The aim is to find the biaxial strain in the (010) plane that gives BaSn2PbO6 (Pmm2) a mean nearest-neighbour distance of 2.1585 Å, within 0.0040 Å. This is worked out with a series of calculations using r2SCAN in VASP. The possible settings are -4.5, -3, -1.5 and 0 %. Runs at other values are not an option.

The search opens at 0 %, with a result of 2.1841 Å. The value so far is too high. Since stretching a crystal usually moves its atoms apart, the next setting to try is -1.5 %, which gives 2.1697 Å. The linear estimate from the last two runs is about -2.7 %. The nearest setting to that is -3 %, and the run there gives 2.1517 Å. The target of 2.1585 Å turns out to lie in a gap between two neighbouring settings, -3 % and -1.5 %. Neither result is within the tolerance, so no setting qualifies. The closer one is -3 %, with 2.1517 Å, and a straight-line estimate between them places the target at about -2.4 %.